**Adjusting biaxial strain in the (0001) plane to reach a chosen phonon-limited electron mobility at 300 K in NaRhO2 (R-3m)**

Which biaxial strain in the (0001) plane brings the phonon-limited electron mobility at 300 K of NaRhO2 (R-3m) to 36.04 cm²/(V s), within 0.60 cm²/(V s)? Calculations with PBEsol, done in Quantum ESPRESSO, settle this. The mobility also draws on other calculations: HSE06 bands from VASP, and GGA electron–phonon couplings from Quantum ESPRESSO. The available settings are 0, +1, +2 and +3 %. No other setting can be run.

Start at 0 %. The run gives 48.05 cm²/(V s). Run 1 was at an end of the available range. The value was too high. The search continues on the one remaining side. Setting +2 % gives 38.60 cm²/(V s). The last two runs define a straight line. It meets the target near +2.5 %. The closest setting is +3 %, which gives 35.97 cm²/(V s). This is within the tolerance. The search ends.